## Finding a target density among crystals of the WC type

Among 8 crystals of the WC type, one with a density of 9.3 g/cm³, within 0.3 g/cm³, is sought. Calculations use MACE-MPA-0 in MACE, for one candidate at a time. The known mean atomic mass of the candidates is as follows.

| candidate | mean atomic mass (u) |
|---|---|
| AlNi | 43 |
| TiS | 40 |
| BeAl | 18 |
| TiTe | 88 |
| RuW | 142 |
| ZrTe | 109 |
| CuMo | 80 |
| HfTe | 153 |

Earlier results for crystals of the WC type show that those with a higher mean atomic mass mostly have a higher density. This guides the choice of candidate. HfTe is calculated first. It gives 11.0 g/cm³. The result is too high. We turn to a lower mean atomic mass and choose RuW (142 u). It yields 15.6 g/cm³. The result for RuW moved away from the target. This goes against the rule of thumb. So the mean atomic mass is not all that counts. The search goes on. Since the result is too high, CuMo comes next. Its mean atomic mass of 80 u is lower. The calculation gives 9.4 g/cm³. This is the crystal that was sought.